## Screening crystals that contain tin by density

Among 12 crystals that contain tin, the aim was to find one whose density is 5.509 g/cm³, give or take 0.200 g/cm³. Each candidate was calculated in turn with MACE-MPA-0, using MACE 0.3.16. For guidance, the table below gives the known mean atomic mass of each candidate.

| candidate | mean atomic mass (u) |
|---|---|
| Cd4SnS5 (R-3m) | 73 |
| SiSnS4 (Fmm2) | 46 |
| YMn6Sn6 (P6/mmm) | 87 |
| TaSn (P6_3/mmc) | 150 |
| ScInSiSnO7 (P1) | 38 |
| Mg2Sn2SeS3 (Pm) | 58 |
| Zr4Hf3Sn (Pmm2) | 127 |
| Cd3SnSe2S2 (P3m1) | 85 |
| Si7Ge7SnC (R3m) | 52 |
| SiGeSnPb2C3 (Pmm2) | 84 |
| BeCdSnPbAs4 (I-4) | 93 |
| NiPdSn (I4/mmm) | 95 |

I chose candidates with one trend in mind: in earlier results for crystals that contain tin, those with a higher mean atomic mass tend to have a higher density. First up was Mg2Sn2SeS3, at 4.266 g/cm³. Since the result is below the target, I picked Cd4SnS5, whose mean atomic mass is higher, at 73 u. It came out at 5.593 g/cm³. So this is the crystal in question, and the search ended after two runs.